### Finding a match in minimum direct gap among crystals that contain tin

Here's a search through 11 crystals that contain tin for a minimum direct gap of 5.3 eV (tolerance 0.2 eV). Each minimum direct gap is an HSEsol calculation in VASP 6.6.1, done one candidate at a time. The atomic positions and cells were relaxed with PBEsol first, and the calculations here were run on those structures.

The mean atomic mass is already known for every candidate:

\begin{tabular}{lrr}
\hline
candidate & structure & mean atomic mass (u) \\
\hline
Si2Ge3Sn & Imm2 & 65.5 \\
Si2Sn & Cm & 58.3 \\
Sc2SnPbO6 & R-3 & 51.2 \\
ScSnSe2I & I-4m2 & 89.7 \\
MgSnO3 & R-3 & 38.2 \\
Y2SnPbO6 & R-3 & 60.0 \\
SnO2 & Pbcn & 50.2 \\
HfSnS3 & Pnma & 78.7 \\
TiSi2SnO8 & P3 & 29.2 \\
SnSiO4 & F-43m & 35.1 \\
HfSnSe2S2 & C2 & 86.5 \\
\hline
\end{tabular}

The earlier results for crystals that contain tin point to a trend: a higher mean atomic mass mostly goes along with a smaller minimum direct gap. That's what guides the choice here. MgSnO3 comes first, at 4.5 eV. That's too low, so next is a crystal with a lower mean atomic mass: TiSi2SnO8, at 29.2 u. It gives 5.3 eV. This crystal fits 5.3 eV, which means the search is over after two runs.